### Search among copper-doped crystals that contain oxygen for a target substitution energy

Which of 13 copper-doped crystals that contain oxygen has a substitution energy of 4.73 eV, within 0.40 eV? The substitution energy is calculated with SevenNet-0 in SevenNet, one candidate at a time. The following values of distance to the site's neighbours come from earlier calculations on the candidates.

| candidate | crystal structure | defect | mean distance to neighbours (Å) |
|---|---|---|---|
| Zn2SiSnO6 | R3 | Cu-doped, cell of 40 atoms | 2.193 |
| MgZn2O3 | P3m1 | Cu-doped, cell of 24 atoms | 2.015 |
| MgO | rock salt | Cu-doped, cell of 32 atoms | 2.147 |
| MgZn3O4 | Amm2 | Cu-doped, cell of 32 atoms | 2.013 |
| Mg3ZnO4 | P2/m | Cu-doped, cell of 32 atoms | 2.157 |
| CdO | rock salt | Cu-doped, cell of 32 atoms | 2.243 |
| CdSnO3 | Pnma | Cu-doped, cell of 40 atoms | 2.638 |
| AlInCdO4 | Imma | Cu-doped, cell of 28 atoms | 2.175 |
| MgRh2O4 | spinel | Cu-doped, cell of 56 atoms | 2.053 |
| HfO2 | P2_1/c | Cu-doped, cell of 24 atoms | 2.147 |
| PtO | P4_2/mmc | Cu-doped, cell of 32 atoms | 2.035 |
| MgGa2O4 | spinel | Cu-doped, cell of 28 atoms | 2.007 |
| ZrHfO4 | P-4m2 | Cu-doped, cell of 24 atoms | 1.910 |

Within copper-doped crystals that contain oxygen, earlier data link a larger distance to the site's neighbours with a lower substitution energy in most cases. This guides the choice, and the rule is not applied beyond copper-doped crystals that contain oxygen. The first candidate is Cu-doped Mg3ZnO4, with a substitution energy of 1.84 eV. Below target, so a smaller distance to the site's neighbours is needed. Cu-doped MgZn2O3, at 2.015 Å, gives 2.38 eV. Too low: the search moves to a smaller distance to the site's neighbours, choosing Cu-doped ZrHfO4 (1.910 Å). The result is 10.77 eV. The last two results, joined by a straight line, point to a distance to the site's neighbours of about 1.986 Å. Of the remaining crystals, Cu-doped MgGa2O4 (2.007 Å) is nearest, with 4.79 eV. Target reached: Cu-doped MgGa2O4 gives 4.79 eV, after four runs in total.